# Dependence of the volume per atom of Fe2CoNi2 (R-3m) on biaxial strain in the (0001) plane

This section locates, by MEAM calculations in LAMMPS 22 Jul 2025, the biaxial strain in the (0001) plane for which the volume per atom of Fe2CoNi2 (R-3m) equals 11.34 Å³ within 0.01 Å³. Calculations are available only at -0.75, 0, +0.75 and +1.5 %.

The calculation at −0.75 %, the starting point, gives 11.25 Å³. It is known that stretching a crystal usually gives it more volume. As the result was too low, the search moved to +0.75 % and obtained 11.45 Å³.

A straight line through the last two runs reaches the target at about −0.07 %. The nearest available setting, 0 %, gives 11.34 Å³. This value falls within the tolerance, and no further runs are needed.